We search 8 crystals that contain potassium for a Young's modulus of 19.98 GPa. The tolerance is 1.00 GPa. Candidates are calculated one after the other with PET-MAD-S 1.6 in UPET 0.3.1.

The table lists the volume per atom of each candidate, taken from earlier calculations.

```
candidate          volume per atom (Å³)
KSc2AgTe4 (P2/m)                  29.79
Cs3K2Cl5 (P4/mmm)                 31.98
KSn2As2 (R-3m)                    28.14
K2Na2PBr (P4mm)                   30.80
CsKSe3 (Cmc2_1)                   34.95
KSnP (P6_3mc)                     29.49
RbKZrF6 (P-3m1)                   16.47
K3SI (R3)                         43.12
```

Earlier results for crystals that contain potassium show that a larger volume per atom mostly goes with a lower Young's modulus. This guides the choice.

For KSc2AgTe4, the first candidate, the Young's modulus is 35.38 GPa. This is too high, so a crystal with a larger volume per atom is next: CsKSe3, with 34.95 Å³. It gives 22.56 GPa. Since the value is too high, we try K3SI. Its volume per atom of 43.12 Å³ is larger. The result is 15.60 GPa. The search found no matching crystal. Judging by the results and the guiding rule, the wanted volume per atom lies between 34.95 Å³ and 43.12 Å³. The untried candidates all fall outside these limits. Of the computed crystals, CsKSe3 came nearest, at 22.56 GPa.